### Searching crystals of three elements for a target longitudinal speed of sound

Among 15 crystals of three elements, we want one whose longitudinal speed of sound comes to 5.2 km/s, within 0.2 km/s. Calculations run one candidate at a time with MACE-MPA-0 in MACE.

The table below lists the volume per atom for each candidate, taken from earlier calculations.

```
candidate	structure	volume per atom (Å³)
VNiAs2	Pmn2_1	14.935
HfNbO4	P2_1/c	12.537
TiV7O16	P1	10.873
Sr3Al2O6	I4/mmm	13.242
TaSeO	Cmmm	16.820
TaAlIr2	P4/mmm	14.896
AlCo2W	P4/mmm	12.287
Li8SeS3	Pm-3m	16.347
ZnSiO3	C2/m	9.890
TiSiO4	I4_1md	9.312
Ge5Sn3C2	Imm2	21.342
InCu7O4	C2/m	14.441
IrRuSi2	P2_1	13.081
ZnSnO3	Pca2_1	11.536
MgPb3S4	Pm-3m	25.459
```

In earlier results for crystals of three elements, the ones whose volume per atom is larger mostly have a longitudinal speed of sound that is lower, so the volume per atom is a useful guide here.

Our first calculation is for TiSiO4 and gives 10.2 km/s. The result is too high, so the next volume per atom should be larger. Ge5Sn3C2 has 21.342 Å³. It gives 4.1 km/s. Below the target. TaSeO has a smaller volume per atom, 16.820 Å³, and gives 4.9 km/s. Following a straight line through the two latest results, we aim for a volume per atom of about 15.124 Å³. That points to VNiAs2 (14.935 Å³), which gives 5.1 km/s. That fits the target of 5.2 km/s, so this crystal is the answer.